Target: a mean nearest-neighbour distance of 2.553 Å for Cd2SeS (P3m1), within 0.002 Å, reached by adjusting the share of Se replaced by Te. Method: PET-OMAD-S, in UPET. Calculations are available only at the following settings: 0, 25, 50, 75 and 100 %.

At 75 %, the starting point, the calculation gives 2.583 Å.

The result exceeds the target. With only one run the direction is unclear, so 25 % is tried as a second point and gives 2.563 Å.

The change was in the right sense but too small. A run further along, at 0 %, returns 2.552 Å.

This value satisfies the tolerance, so the protocol stops at this point.